We look for a crystal with a minimum direct gap of 3.47 eV, within 0.10 eV, among 13 crystals of four elements. Candidates are calculated one at a time with r2SCAN, using VASP 6.6.1. The crystal structures had been relaxed with PBE before these calculations were run.

Each candidate's mean atomic mass is already available and is shown in the table below.

```
candidate,structure,mean atomic mass (u)
NbPb2SbO6,Amm2,72.51
GaIn2AsP2,P3m1,72.71
Cs2Pb2I3Cl3,P-4m2,116.73
Ca6BiPCl6,P4/mmm,49.51
Ca2ZrTiO6,P4mm,31.52
Zr2Fe2AsI,R3m,82.66
ZnSn2PbO4,I4mm,71.75
ScAlGa2O6,Cm,30.74
LiLaTi2O6,I-42m,33.76
Ba3GaPO7,P6_3mc,52.06
NaLaSn2O6,Fm-3m,49.53
LaScGaN3,P3m1,49.27
ZrHfGe2O8,I-4m2,45.25
```

For crystals of four elements, earlier results indicate that the minimum direct gap is mostly smaller where the mean atomic mass is higher. The choice of candidates follows this trend.

We start with NaLaSn2O6, which gives 1.96 eV.

That is too low. A candidate with a lower mean atomic mass is needed, so ScAlGa2O6 (30.74 u) comes next and gives 3.39 eV.

The result lies within the tolerance, which makes this the crystal the search set out to find.